The aim here is to find the biaxial strain in the (100) plane at which the density of ScGaN2 (P4/mmm) reaches 5.607 g/cm³, to within 0.009 g/cm³. This was done with calculations using PET-OMAD-S in UPET 0.3.1. Because the available runs cover just -0.5, 0, +0.5 and +1 %, the question can only be answered to the resolution of these settings.

Starting at 0 % gives a value of 5.675 g/cm³.

It is known that stretching a crystal usually lowers its density. As the result up to this point was too high, this pointed towards +1 %, which gave 5.587 g/cm³.

The target lies between the results at 0 % and +1 %, so the next run was at +0.5 %, between the two. It gives 5.631 g/cm³.

None of the available settings met the tolerance. The target, 5.607 g/cm³, lies between the results for +0.5 % and +1 %, two neighbouring settings, and +1 % comes closest with 5.587 g/cm³. Drawing a straight line between the two results gives an estimate of about +0.77 % for the target.